For MgCd3Te4 (Cm), which biaxial strain in the (010) plane gives a density of 5.259 g/cm³, within 0.009 g/cm³? Each run is a PBEsol calculation in VASP. The calculations can be done at -1.2, 0, +1.2 and +2.4 % and at no other setting.

First run: 0 %, giving 5.318 g/cm³.

Because stretching a crystal usually lowers its density and the current value is too high, the next setting to try is +1.2 %. This yields 5.256 g/cm³.

This lies within the tolerance. The search ends.